**Share of I replaced by Cl as a handle on the formation energy of Cs2TeI6 (Fm-3m)**

In this exercise, the share of I replaced by Cl is varied until the formation energy of Cs2TeI6 (Fm-3m) lies within 0.02 eV/atom of -1.30 eV/atom. The formation energy is calculated with r2SCAN in VASP 6.6.1. The settings that can be run are 0, 33.3, 50, 83.3 and 100 %, and nothing in between.

We start at 83.3 % and obtain -1.44 eV/atom. This is too low, and a single run does not show which way to go, so a second run is made at 100 %. It gives -1.52 eV/atom. A straight line through the last two runs reaches the target at about 54 %. The nearest available setting is 50 %, which gives -1.29 eV/atom. With this, the result is within the tolerance and we stop after three runs.